### Which pressure gives CdGeSn2O4 (Cm) the wanted minimum direct gap

For CdGeSn2O4 (Cm), we vary the pressure and calculate the minimum direct gap with HSE06@PBE in GPAW 26.7.0 until it meets 1.395 eV, within 0.008 eV. The crystal structures come from a prior relaxation with rev-vdW-DF2. Only the settings 0, 1.5, 3 and 4.5 GPa are available for runs.

A first run at 0 GPa returns 1.284 eV. The first run uses a setting at the end of the available range and gives a value that is too low. Only settings on one side remain, so the next run uses 1.5 GPa, which gives 1.353 eV. A linear estimate from the last two runs puts the target near 2.4 GPa. We run at 3 GPa, the closest available setting, and obtain 1.400 eV. The search ends at 3 GPa with 1.400 eV, close enough to 1.395 eV, after three runs.